Adjusting pressure to reach a set phonon-limited resistivity at 300 K for AlRu (CsCl type)

This report covers a search for the pressure that gives AlRu (CsCl type) a phonon-limited resistivity at 300 K of 5.8 μΩ cm within 0.1 μΩ cm, based on PBEsol calculations in the unnamed code. The available settings are limited to 0, 2.5, 5 and 10 GPa, and no runs are possible in between.

Starting at 0 GPa, the result is 6.7 μΩ cm. Setting 5 GPa was chosen next. The first run, at the end of the available range, had given a value above the target, which leaves only settings on one side. The run with 5 GPa gives 6.2 μΩ cm. The last two runs, joined by a straight line, point to roughly 9.0 GPa. Run at 10 GPa: 5.8 μΩ cm. That meets the target of 5.8 μΩ cm within the set tolerance, so no further runs are needed.